# The minimum direct gap of crystals of four elements and the choice of a candidate

Which of 11 crystals of four elements has a minimum direct gap of 1.679 eV, within 0.200 eV? The minimum direct gap is calculated with r2SCAN+rVV10 in the unnamed plane-wave code, one candidate at a time. Structural relaxation had been carried out earlier with PBEsol, not with the method of these calculations. For all candidates the mean atomic mass is known in advance, as listed here.

\begin{tabular}{lrr}
\hline
candidate & structure & mean atomic mass (u) \\
\hline
ZnHgSeS & R3m & 94.25 \\
Ag6WGeS8 & Pm & 72.51 \\
La2YAlO6 & P4/mmm & 48.97 \\
AlInCu2O4 & P-3m1 & 41.61 \\
La2LuAlO6 & P4/mmm & 57.58 \\
CrAg6GeS8 & Pm & 64.27 \\
Sc2AlGaO6 & R3 & 28.26 \\
Li2WGeO6 & P4/m & 36.63 \\
Zr2TiSn3O9 & Amm2 & 48.70 \\
La2ScInO6 & P2\_1/c & 53.36 \\
La2AlGaO6 & R-3 & 47.05 \\
\hline
\end{tabular}

Within crystals of four elements, earlier data show that crystals with a higher mean atomic mass mostly have a smaller minimum direct gap. This is used to direct the search.

The first candidate is Sc2AlGaO6, whose minimum direct gap comes out as 5.491 eV. The value lies above the target. The next candidate has a higher mean atomic mass: CrAg6GeS8, at 64.27 u, which gives 0.625 eV. By a linear estimate from the last two results, the target corresponds to a mean atomic mass of about 56.47 u. The nearest remaining candidate is La2LuAlO6, at 57.58 u. It gives 1.484 eV. This crystal fulfils the requirement. No further candidates are examined.